# Which thickness of a film with (100) faces gives MgSiO3 (C2/m) the band gap we want?

The task is to find the thickness of a film with (100) faces at which MgSiO3 (C2/m) has a band gap of 2.68 eV, within 0.02 eV, using PBE calculations in SIESTA. The calculations can only be run at a fixed set of settings: 5.2, 10.4, 15.6 and 20.8 Å.

At 20.8 Å, the starting point, the result is 3.04 eV. With the first run at a limit of the range and its value too high, the remaining candidates all lie on one side. Trying 10.4 Å next gives 2.94 eV.

That was a move in the right direction, only too short. A run further on, at 5.2 Å, yields 2.67 eV. Close enough: the search is complete.